I want to find the biaxial strain in the (001) plane at which MgO (rock salt) has a mean nearest-neighbour distance of 2.106 Å, to within 0.003 Å. The runs use PBE in VASP 6.6.1. For reference, the settings that can be run are -2.4, -1.6, -0.8 and 0 %. Values in between cannot be computed directly.

The first run, at 0 %, gives 2.123 Å. So far the result is too high. It is known that stretching a crystal usually moves its atoms apart. That points to -0.8 % as the next setting, and it gives 2.106 Å. This meets the target of 2.106 Å within the tolerance, which ends the search.